**Picking from crystals of four elements a crystal with the right formation energy**

I looked for one of 13 crystals of four elements with a formation energy of -3.22 eV/atom within 0.10 eV/atom, calculating the candidates one by one with r2SCAN in the unnamed code. The table below gives the mean nearest-neighbour distance for each candidate, taken from earlier calculations.

```
candidate	structure	mean nearest-neighbour distance (Å)
BaTi2PbO6	Amm2	2.019
Al2In4Sb5P	P3m1	2.680
Zr2HfSiO8	Pm	1.953
ZrVSiN	R3m	2.228
HfTiPb2O6	Amm2	2.034
Cs6Br3ClO	R-3c	3.152
ZnSiSbAs	I2_12_12_1	2.466
AlCuSeS	I2_12_12_1	2.312
AlGaIn2Sb4	R3m	2.709
Zn2Cd2TeS3	P3m1	2.457
KLuTi2O6	Amm2	1.991
Ni3PtSi4Ge4	I4/mmm	2.388
ZrHfNb2O8	C222	2.047
```

Earlier results for crystals of four elements show that those with a larger mean nearest-neighbour distance mostly have a higher formation energy, and I used that to guide the choice. The first candidate was Ni3PtSi4Ge4, with a formation energy of -0.25 eV/atom. Since the result is above the target, I picked Zr2HfSiO8, whose mean nearest-neighbour distance is smaller, at 1.953 Å. It came out at -3.38 eV/atom. A linear estimate based on the last two runs points to a mean nearest-neighbour distance of about 1.975 Å, so I took KLuTi2O6, whose mean nearest-neighbour distance of 1.991 Å is the nearest remaining. It gave -3.24 eV/atom. This crystal fits the target, so no further candidates needed checking.